We seek, among 14 crystals that contain ruthenium, a crystal whose density of states near the Fermi level is 1.152 states/eV per atom to within 0.050 states/eV per atom. Each candidate is calculated in turn using revPBE in FLEUR MaX-R8.1. The geometries used here come from an earlier relaxation with PBEsol. The mean atomic mass is already known for each candidate:

\begin{tabular}{lr}
\hline
candidate & mean atomic mass (u) \\
\hline
Ru6GeAs (R-3m) & 94.2 \\
Nb3RuN4 (P3m1) & 54.5 \\
TaRu (CsCl type) & 141.0 \\
MnNiPtRu (Pmmm) & 102.4 \\
Al3Ru2 (I4/mmm) & 56.6 \\
NbRu (CsCl type) & 97.0 \\
RuN (P-62m) & 57.5 \\
CoIrRuW (Pmmm) & 134.0 \\
Co2NiRu3 (P-3m1) & 80.0 \\
NiPdPtRu (Pmmm) & 115.3 \\
Al2NiRu (P4/mmm) & 53.4 \\
NbRuO4 (Cmmm) & 43.0 \\
NiRuGe2 (P4/mmm) & 76.3 \\
NbRu (P4/mmm) & 97.0 \\
\hline
\end{tabular}

In earlier results for crystals that contain ruthenium, crystals with a higher mean atomic mass mostly have a higher density of states near the Fermi level. This rule, which applies to crystals that contain ruthenium, directs the search. Start with TaRu. The result is 1.484 states/eV per atom. The result exceeds the target. We therefore choose NiPdPtRu, whose mean atomic mass is lower (115.3 u), and obtain 1.509 states/eV per atom. The rule of thumb fails for NiPdPtRu: its result is further from the target. The mean atomic mass does not account for everything, so the search goes on. As the value is too high, Ru6GeAs is calculated next, its mean atomic mass being lower at 94.2 u. The result is 1.164 states/eV per atom. The result meets the target of 1.152 states/eV per atom, so this is the crystal that was looked for.